Goal: a transverse strain of 0.32 % for NbWMo2Se8 (P-6m2), within 0.03 %, by adjusting the strain along [1-100] under uniaxial stress. Calculations: rev-vdW-DF2, VASP. I have -1.5, -0.75, +0.75 and +1.5 % to choose from when setting up runs, and nothing in between.

I began with +0.75 % and got -0.17 %. The result so far is too low. Since a crystal that is stretched in one direction usually shrinks across it, I moved to -0.75 %, which gives 0.15 %. A straight line through the last two runs reaches the target at about -1.55 %. The nearest setting available is -1.5 %, which gives 0.32 %. This lies within the tolerance, which ends the search after three runs.